The task is to find which of 10 films that contain zinc has a work function of 4.700 eV, within 0.090 eV. The work function is calculated for one candidate at a time with PBE in VASP.

Values of mean nearest-neighbour distance for each candidate, from earlier calculations, are listed below.

```
candidate,crystal structure,film,mean nearest-neighbour distance (Å)
LaZn(110),CsCl type,5.3 Å,3.08
Zn2CuAg(110),P4/mmm,8.5 Å,2.59
ZrHfZn2(110),P4mm,8.7 Å,2.78
Zr2Zn(101),I4/mmm,12.6 Å,2.92
ZnHgO2(110),Cmmm,12.2 Å,2.03
MgZn(100),Pmmn,4.7 Å,2.76
NbZn3(111),Cu3Au type,6.8 Å,2.72
ZnIr2B2(101),I4/mmm,5.8 Å,2.17
ZnCuS2(010),Pmc2_1,13.0 Å,2.27
ScZn2(001),I4_1/amd,11.8 Å,2.73
```

Earlier results for films that contain zinc show that those with a larger mean nearest-neighbour distance mostly have a smaller work function. This guides the choice of candidates.

1. The search starts with LaZn(110), which gives 2.874 eV.
2. Too low. Moving to a smaller mean nearest-neighbour distance, the next run is Zn2CuAg(110) (mean nearest-neighbour distance 2.59 Å), with a result of 4.563 eV.
3. Since the value is below the target, ZnCuS2(010) is chosen next for its smaller mean nearest-neighbour distance of 2.27 Å. It yields 5.651 eV.

Search status: closed, no match. Expected mean nearest-neighbour distance of the wanted crystal: 2.27 Å to 2.59 Å, as inferred from the completed runs and the search rule. Untried candidates in this interval: none. Closest result: Zn2CuAg(110), with 4.563 eV.